## The longitudinal speed of sound of crystals that contain chlorine and the choice of one crystal to match a target

The target was a longitudinal speed of sound of 1.818 km/s, with a tolerance of 0.090 km/s, and the candidates were 13 crystals that contain chlorine. Each run used SevenNet-l3i5 in SevenNet 0.13.0 and covered a single candidate.

Before any runs were made, the mean atomic mass of every candidate was available, and the table listed it.

```
candidate	mean atomic mass (u)
Cs2TaCl6 (Fm-3m)	73.3
Cs2ReCl6 (Fm-3m)	73.9
Cd2ClOF (Cmme)	59.1
K2WCl6 (Fm-3m)	52.7
Rb2WCl6 (Fm-3m)	63.1
K5Br4Cl (I4/mmm)	55.1
KPbCl3 (cubic perovskite)	70.5
Li5Br4Cl (I4/mmm)	39.0
CuAgCl2 (P4/mmm)	60.6
Na6Te2ClO8F (Fm-3m)	32.0
CsKHCl (P4mm)	52.1
Mg4AsCl5 (P-62m)	34.9
Cs2WCl6 (Fm-3m)	73.6
```

Among crystals that contain chlorine, earlier results showed that the longitudinal speed of sound was mostly lower where the mean atomic mass was higher. The search followed this trend.

The first candidate was Rb2WCl6, whose longitudinal speed of sound came out as 2.131 km/s. The last value exceeded the target, so Cs2TaCl6, with its higher mean atomic mass of 73.3 u, was calculated next, giving 1.886 km/s. This crystal fell within the tolerance, so the search was complete after two runs.